I want to find the pressure at which the lattice parameter a of La2SnS2N2 (P-6m2) reaches 3.665 Å, within 0.002 Å, using r2SCAN calculations in VASP. The settings open to me are 0, 1, 2 and 3 GPa, and nothing else.

At 0 GPa the result is 3.707 Å. The current value is too high, and pressure usually shortens the lattice parameters. That points me to 2 GPa, which came out at 3.679 Å. The linear estimate from the last two runs is about 3.0 GPa. I used 3 GPa, the closest setting, and got 3.666 Å. This is within tolerance, so the search ends after three runs.

Here are all the runs described above, in the order I made them.

| pressure (GPa) | a (Å) |
|---|---|
| 0 | 3.707 |
| 2 | 3.679 |
| 3 | 3.666 |